Selecting crystals of two elements by their maximum zone-centre phonon frequency without LO shift: a worked example

Which of 12 crystals of two elements has a maximum zone-centre phonon frequency without LO shift of 463.9 cm⁻¹, within 30.0 cm⁻¹? The maximum zone-centre phonon frequency without LO shift is calculated for one candidate at a time with HISS in the unnamed plane-wave code. Before choosing, we collect what is already known. Earlier calculations provide the volume per atom for each candidate:

\begin{tabular}{lrr}
\hline
candidate & structure & volume per atom (Å³) \\
\hline
BaO & P6\_3/mmc & 24.5 \\
Nb2O5 & C2/m & 13.7 \\
TaSi2 & Fddd & 14.4 \\
CoN & zinc blende & 9.1 \\
SnO2 & rutile & 11.8 \\
Zn2Si & antifluorite & 16.9 \\
In2Rh & antifluorite & 20.8 \\
ZnS & rock salt & 16.2 \\
MgO2 & Pa-3 & 9.3 \\
PtMo & Pmma & 14.8 \\
FeNi3 & Cu3Au type & 11.2 \\
FeCo & CsCl type & 11.8 \\
\hline
\end{tabular}

Earlier results for crystals of two elements show that those with a larger volume per atom mostly have a lower maximum zone-centre phonon frequency without LO shift. This rule guides the choice of the next candidate.

We start with PtMo, which gives 238.9 cm⁻¹. To raise the result, we choose a smaller volume per atom. The candidate SnO2 (11.8 Å³) gives 814.9 cm⁻¹. Linear estimate from the last two results: volume per atom about 13.6 Å³. The nearest remaining candidate, Nb2O5 at 13.7 Å³, gives 861.3 cm⁻¹. Nb2O5 gives a result further from the target, although the rule of thumb suggested otherwise. Other factors besides the volume per atom play a role. The search continues. To lower the result, we choose a larger volume per atom. The candidate TaSi2 (14.4 Å³) gives 467.6 cm⁻¹. This matches the target of 463.9 cm⁻¹ within the tolerance, so this crystal is the one we are looking for.